We searched for the biaxial strain in the (0001) plane at which SnSeS (P6_3mc) had a maximum zone-centre phonon frequency without LO shift of 306.34 cm⁻¹, allowing a deviation of 1.00 cm⁻¹. All runs used PET-OMat-S+D3(BJ) in UPET. We restricted ourselves to 0, +1, +2 and +3 %, because no calculations could be carried out at any other setting.

We began with a run at 0 %, which gave 322.08 cm⁻¹. We had started at one end of the range, and the result there was already too high. Because no setting lay further out on that side, the search could only continue in the other direction. The next run used +2 % and returned 306.03 cm⁻¹. That was close enough, and the search ended here.